# Finding the pressure that gives CrSi2 (P6_422) a set mean nearest-neighbour distance

UPET calculations with PET-OMat-S+D3(BJ) guide the search. The target is a mean nearest-neighbour distance of 2.4364 Å for CrSi2 (P6_422), within 0.0008 Å. We vary the pressure. Only a fixed set of settings is available: 0, 1.5, 3 and 4.5 GPa.

We start at 0 GPa. The result is 2.4420 Å.

Here pressure usually brings the atoms closer together. Our result is too high, so 1.5 GPa is the sensible next step. It yields 2.4364 Å.

This is close enough. We end the search here.